Crystals of space group P2_1 screened by band gap

The aim was to find which of 12 crystals of space group P2_1 had a band gap of 5.9 eV, within 0.2 eV. The band gap was calculated with HSE06 in VASP 6.6.1, one candidate at a time. The crystal structures had been relaxed beforehand with PBEsol.

The candidates and their known values of mean atomic mass were as follows.

| candidate | mean atomic mass (u) |
|---|---|
| WTeO6 | 50.9 |
| SnSiO4 | 35.1 |
| ZrNbNO3 | 41.0 |
| SiGeAs2O | 53.3 |
| Pt2Bi3P | 174.7 |
| ZrHfO4 | 55.6 |
| TiSiO4 | 23.3 |
| WMoO6 | 47.0 |
| ScTaO4 | 48.3 |
| Al2GaInSbAs3 | 73.1 |
| Fe2SbAsS2 | 62.1 |
| K2ZnCdO3 | 43.4 |

For crystals of space group P2_1, earlier results showed that the band gap was mostly smaller where the mean atomic mass was higher. The search made use of this.

First, K2ZnCdO3 was calculated, giving 2.5 eV. This was too low, so a crystal with a lower mean atomic mass came next: TiSiO4, with 23.3 u. It gave 5.8 eV. The result matched the target of 5.9 eV within the tolerance, so this crystal was the one sought.